The strain along [11-20] under uniaxial stress is adjusted until the transverse strain of Co3NiSi8 (R-3m) lies within 0.030 % of 0.348 %. Each run uses PBE as implemented in VASP 6.6.1. Only the settings -1, -0.5, +0.5 and +1 % are accessible in the calculations.

A first calculation is made at +1 %. It yields −0.306 %. The value obtained so far was too low. It is known that a crystal that is stretched in one direction usually shrinks across it. The next run therefore used +0.5 %, on the side this points to. It gave −0.155 %. Following a straight line through the two latest results, the target should lie near −1.17 %. The run is made at −1 % and yields 0.329 %. The search is complete after three runs. At −1 %, the value is 0.329 %.

The table that follows records each run in the sequence in which it was performed.

| strain (%) | transverse strain (%) |
|---|---|
| 1 | −0.306 |
| 0.5 | −0.155 |
| −1 | 0.329 |